Calculations with HSE06@PBE in GPAW are used to search 10 crystals that contain antimony for one with a band gap of 0.4 eV, within 0.1 eV. Only one candidate is calculated at a time. Prior to these calculations, each crystal structure was relaxed with rVV10. The mean atomic mass of each candidate is already known and is listed below.

```
candidate   structure  mean atomic mass (u)
InGe2SbSe5       P3m1                 86.30
InGe2SbTe5       P3m1                113.32
BiSbAs2O8          Pm                 50.71
InGe2SbS5        P3m1                 60.24
GeSnSb4S8        C2/m                 66.78
GeBi2Sb2S7       P3m1                 79.88
Sb2Se3           Pnma                 96.09
GeBiSb3S7        P3m1                 72.61
B6SbN5            R32                 21.39
YGe2SbTe5        P3m1                110.44
```

Earlier results for crystals that contain antimony show that those with a higher mean atomic mass mostly have a smaller band gap. This is used to guide the choice of the next candidate. The first candidate is YGe2SbTe5, and its band gap is found to be 0.8 eV. The value lies above the target. A candidate with a higher mean atomic mass is therefore needed, and InGe2SbTe5, with 113.32 u, is calculated, giving 0.4 eV. The value of 0.4 eV for InGe2SbTe5 is close enough to the target, so no further candidates are calculated.